Locating a target Sommerfeld coefficient within a set of crystals that contain zinc

The aim was to identify, among 9 crystals that contain zinc, a crystal whose Sommerfeld coefficient is 1.61 mJ/(K²·mol of atoms) to within 0.06 mJ/(K²·mol of atoms), with each candidate calculated in turn by PBEsol+DMFT in w2dynamics 1.1.5 on the bands of Quantum ESPRESSO 7.5. Prior to these calculations, all structures were relaxed with PBEsol. DMFT describes the paramagnet at 600 K. For each candidate, the table below gives the quasiparticle mass enhancement obtained in earlier calculations.

| candidate | structure | mass enhancement |
|---|---|---|
| ZnCuS2 | P-4m2 | 1.03 |
| Zn3CuS4 | P-43m | 1.02 |
| Mn3ZnGe2 | P6/mmm | 4.28 |
| Zn6Mo | Fm-3m | 1.25 |
| ZnCu3S4 | P-43m | 1.04 |
| V2ZnAl5 | Cmmm | 1.38 |
| ZnMoO3 | R-3 | 1.40 |
| V2Zn3Al3 | C222 | 1.89 |
| Zn2CdCo6Si3 | Cmmm | 1.42 |

For crystals that contain zinc, earlier results indicate that the Sommerfeld coefficient is mostly larger where the quasiparticle mass enhancement is larger. We use this to guide the choice.

1. The first candidate is Zn3CuS4, with a calculated Sommerfeld coefficient of 0.95 mJ/(K²·mol of atoms).
2. As the result is too low, V2ZnAl5 was taken next because of its larger quasiparticle mass enhancement, 1.38, and it gives 1.60 mJ/(K²·mol of atoms).

This matches the target of 1.61 mJ/(K²·mol of atoms) within the tolerance, so this crystal is the one in question.